The aim of this part of the work was to locate the thickness of a film with (010) faces for which the band gap of ZnCdSe2 (Cm) equals 1.92 eV within a tolerance of 0.04 eV. The calculations were carried out with PBEsol in VASP 6.6.1. Since runs are possible only at 4.1, 6.2, 8.3 and 10.3 Å, the answer is restricted to these values.

The search started from 8.3 Å, which gives a value of 1.73 eV. As this falls short of the target and the direction of the dependence was not yet known, we made a second run at 10.3 Å and obtained 1.56 eV. The previous step took the value further from the target, and the next calculation was therefore made at 6.2 Å, on the other side. It yields 1.91 eV. The result is thus within the tolerance, and the search concluded after three runs in total.